**Looking among crystals of space group R3m that contain selenium for one with the wanted minimum direct gap**

Among 8 crystals of space group R3m that contain selenium, I looked for one with a minimum direct gap of 0.979 eV to within 0.060 eV. The calculations were done with r2SCAN in the unnamed plane-wave code, one candidate at a time.

From earlier calculations, the mean nearest-neighbour distance of each candidate is already known. Here they are:

```
candidate	mean nearest-neighbour distance (Å)
Mg2Hg2SeS3	2.49
Zn3Cd2Te3Se2	2.63
Zn3CdSeS3	2.39
ScZnAsSe	2.49
ZnInAsSe	2.50
Cd4HgTe3Se2	2.73
CaAl4As4Se	2.49
CdPb3Te2Se2	3.07
```

In earlier results for crystals of space group R3m that contain selenium, the ones with a larger mean nearest-neighbour distance were mostly the ones whose minimum direct gap was smaller, and that guided the order of the search. The first calculation, for Cd4HgTe3Se2, gave 0.341 eV. The value is too low, so the next choice was ZnInAsSe, whose mean nearest-neighbour distance is smaller at 2.50 Å. It came out at 0.615 eV. Too low, so the search moved to a smaller mean nearest-neighbour distance. The next candidate, Mg2Hg2SeS3 with 2.49 Å, gave 1.000 eV. That matches the target of 0.979 eV within the tolerance, so this is the crystal I was looking for. It took three runs to find it.